In this exercise, the maximum zone-centre phonon frequency without LO shift of 10 crystals of the CdI2 type is calculated one at a time with rev-vdW-DF2 in VASP until one comes within 7 cm⁻¹ of 265 cm⁻¹.

For every candidate, the mean atomic mass is already available:

\begin{tabular}{lr}
\hline
candidate & mean atomic mass (u) \\
\hline
MnCl2 & 42 \\
GeSe2 & 77 \\
HfTe2 & 145 \\
MnBr2 & 72 \\
SiO2 & 20 \\
SnS2 & 61 \\
NiTe2 & 105 \\
ZnCl2 & 45 \\
MnI2 & 103 \\
MgCl2 & 32 \\
\hline
\end{tabular}

Among crystals of the CdI2 type, earlier results show that a higher mean atomic mass mostly goes with a lower maximum zone-centre phonon frequency without LO shift. We use this to choose the next candidate.

We start with MnI2. Its maximum zone-centre phonon frequency without LO shift comes out as 180 cm⁻¹.

Since the result is too low, we pick a crystal with a lower mean atomic mass, namely GeSe2 (77 u), and get 264 cm⁻¹.

That is within the tolerance, so this crystal is the answer, found after two runs.